# The volume per atom of SrAl2InSb (P3m1) as a function of share of In replaced by Cd

Our task is to find the share of In replaced by Cd that brings the volume per atom of SrAl2InSb (P3m1) to 27.696 Å³, within 0.030 Å³. Each trial is a calculation with PBEsol, run in CP2K 2026.2. The choice is restricted. Runs are possible at 0, 33.3, 66.7 and 100 %, and not at values in between.

The first run, at 0 %, gives 28.247 Å³. The first setting tried was the outermost one available. The value it produced was too high. Only one direction is left open. The next run uses 66.7 % and returns 27.990 Å³. The change helped, yet the target is still ahead. The next run, at 100 %, yields 27.716 Å³. This meets the target of 27.696 Å³ within the tolerance. The search took three runs.